Using LDA in VASP, we calculate the Fermi velocity of 12 crystals that contain silver one after another until one reaches 2.10 ×10⁵ m/s within 0.40 ×10⁵ m/s. The table below lists the volume per atom of each candidate from earlier calculations.

\begin{tabular}{lr}
\hline
candidate & volume per atom (Å³) \\
\hline
AgRu (NiAs type) & 14.5 \\
Li2AgSb (Heusler) & 16.1 \\
ZnAg3 (R-3m) & 15.5 \\
Ni2AgSn (Heusler) & 13.7 \\
AgAuSn2 (P-3m1) & 21.9 \\
AlCo2Ag (P4/mmm) & 12.2 \\
AgW (Cmmm) & 15.7 \\
Ag3Sb (Cu3Au type) & 18.0 \\
AgMo (Cmmm) & 15.3 \\
AgAuSeS (R3m) & 22.6 \\
Al2AgAu (Cmmm) & 16.4 \\
GaAgO2 (P3m1) & 12.7 \\
\hline
\end{tabular}

In earlier results for crystals that contain silver, the Fermi velocity is mostly higher where the volume per atom is larger. This guides which candidate we examine next. Starting with Ni2AgSn, we find a Fermi velocity of 6.63 ×10⁵ m/s. To bring the value down, we select AlCo2Ag, whose volume per atom of 12.2 Å³ is smaller, and obtain 2.02 ×10⁵ m/s. This crystal meets the requirement, and no further candidates need checking.